The candidates are 16 crystals with the Heusler structure. The goal is a longitudinal speed of sound of 4.0 km/s, within 0.1 km/s. Each candidate is calculated separately with MACE-MPA-0 in MACE. The following table lists the mean nearest-neighbour distance of each candidate. These values come from earlier calculations.

```json
[
  {"candidate": "Al2CoRu", "mean nearest-neighbour distance (Å)": 2.54},
  {"candidate": "FeRu2Sn", "mean nearest-neighbour distance (Å)": 2.70},
  {"candidate": "MnCo2Pb", "mean nearest-neighbour distance (Å)": 2.66},
  {"candidate": "CoRu2Sn", "mean nearest-neighbour distance (Å)": 2.67},
  {"candidate": "CsNa2Sb", "mean nearest-neighbour distance (Å)": 3.50},
  {"candidate": "TaAlRu2", "mean nearest-neighbour distance (Å)": 2.68},
  {"candidate": "ZrAlCu2", "mean nearest-neighbour distance (Å)": 2.70},
  {"candidate": "NaLi2Pb", "mean nearest-neighbour distance (Å)": 3.06},
  {"candidate": "LuMgZn2", "mean nearest-neighbour distance (Å)": 2.93},
  {"candidate": "VMn2Al", "mean nearest-neighbour distance (Å)": 2.51},
  {"candidate": "NbWMo2", "mean nearest-neighbour distance (Å)": 2.77},
  {"candidate": "PrMgCd2", "mean nearest-neighbour distance (Å)": 3.19},
  {"candidate": "MgNi2Ge", "mean nearest-neighbour distance (Å)": 2.57},
  {"candidate": "Li2LaAl", "mean nearest-neighbour distance (Å)": 3.01},
  {"candidate": "TiAl2Ni", "mean nearest-neighbour distance (Å)": 2.62},
  {"candidate": "LiPdSn2", "mean nearest-neighbour distance (Å)": 2.95}
]
```

Earlier results cover crystals with the Heusler structure. They show that a larger mean nearest-neighbour distance mostly comes with a lower longitudinal speed of sound. The workflow uses this to pick candidates.

The first candidate is Al2CoRu. Its longitudinal speed of sound comes out as 7.2 km/s.

This result is too high. The next candidate therefore has a larger mean nearest-neighbour distance. It is PrMgCd2, with a mean nearest-neighbour distance of 3.19 Å. Its result is 3.5 km/s.

The last two results define a straight line in mean nearest-neighbour distance. This line meets the target near 3.10 Å. NaLi2Pb is nearest to that, at 3.06 Å, and gives 3.5 km/s.

The value is too low. LiPdSn2 is calculated next, because its mean nearest-neighbour distance of 2.95 Å is smaller. The result is 3.4 km/s.

The rule of thumb fails for LiPdSn2, whose result moved away from the target. This shows that the mean nearest-neighbour distance does not explain everything. The search proceeds. Since the value is too low, the next crystal needs a smaller mean nearest-neighbour distance. NbWMo2 has a mean nearest-neighbour distance of 2.77 Å. Its calculated value is 6.4 km/s.

From the two latest results, a linear estimate puts the target at a mean nearest-neighbour distance of 2.91 Å. The next candidate is LuMgZn2, whose mean nearest-neighbour distance is 2.93 Å. The calculation gives 4.0 km/s.

The sought crystal has been found. No further candidates are checked.